Among 9 crystals of space group P3m1 that contain sulfur, one with a minimum direct gap of 1.12 eV within 0.03 eV is searched for. Each candidate is calculated in turn with PBE+D3(BJ) using VASP 6.6.1. For each candidate, the mean nearest-neighbour distance from previous calculations is shown in the table below.

```json
[
  {"candidate": "Mo4TeSeS6", "mean nearest-neighbour distance (Å)": 2.44},
  {"candidate": "CdPbSeS", "mean nearest-neighbour distance (Å)": 2.67},
  {"candidate": "Al4Se3S", "mean nearest-neighbour distance (Å)": 2.42},
  {"candidate": "Sn4Se5S3", "mean nearest-neighbour distance (Å)": 2.75},
  {"candidate": "ZrHfSnS6", "mean nearest-neighbour distance (Å)": 2.56},
  {"candidate": "W4Se7S", "mean nearest-neighbour distance (Å)": 2.52},
  {"candidate": "W2Mo2TeS7", "mean nearest-neighbour distance (Å)": 2.43},
  {"candidate": "W4TeS7", "mean nearest-neighbour distance (Å)": 2.44},
  {"candidate": "GeSn3SeS7", "mean nearest-neighbour distance (Å)": 2.56}
]
```

Among crystals of space group P3m1 that contain sulfur, a larger mean nearest-neighbour distance has mostly been found together with a smaller minimum direct gap in earlier calculations, and the search is guided accordingly.

For Mo4TeSeS6, the first candidate, the minimum direct gap comes out as 0.96 eV. The result is too low. Al4Se3S, whose mean nearest-neighbour distance is smaller at 2.42 Å, follows and gives 2.22 eV. The result is too high. W2Mo2TeS7, whose mean nearest-neighbour distance is larger at 2.43 Å, follows and gives 1.12 eV. The search among the crystals ends here, since this one fulfils the condition.